Crystals of space group P1 with a desired band gap

This search identifies, among 12 crystals of space group P1, a crystal whose band gap equals 2.250 eV within 0.100 eV, calculating one candidate at a time (LDA, GPAW). Before these calculations, each structure was relaxed with PBE.

Each candidate's mean atomic mass is available beforehand:

\begin{tabular}{lr}
\hline
candidate & mean atomic mass (u) \\
\hline
Ga4Ag4TeSeS6 & 69.3 \\
SiGeSn2O8 & 38.8 \\
Ga2TeS2 & 66.2 \\
CsRbSb4S8 & 68.7 \\
AlGa3Sb2As2 & 78.7 \\
Co2Ni2SiGe3 & 60.2 \\
HfSi2SnO8 & 40.1 \\
Y2Al2GaInN6 & 41.7 \\
SiGeTeS3 & 54.1 \\
Nb8As5P3 & 75.7 \\
HfTiSi2O8 & 34.2 \\
ZnCuPd2Ir4B4 & 96.2 \\
\hline
\end{tabular}

Guided by earlier results, in which crystals of space group P1 with a higher mean atomic mass mostly show a smaller band gap, the search proceeds accordingly.

The calculation begins with Nb8As5P3 and yields 0.000 eV.

The result falls short of the target. Next is HfSi2SnO8, with a lower mean atomic mass of 40.1 u, which yields 3.156 eV.

A straight line through the last two results puts the target at a mean atomic mass of about 50.3 u. Of the remaining candidates, SiGeTeS3 (54.1 u) comes nearest and gives 1.322 eV.

From a straight line through the last two points, the target lies at a mean atomic mass near 47.0 u. We calculate Y2Al2GaInN6 (41.7 u) and obtain 2.261 eV.

With this result, the crystal matching 2.250 eV is found.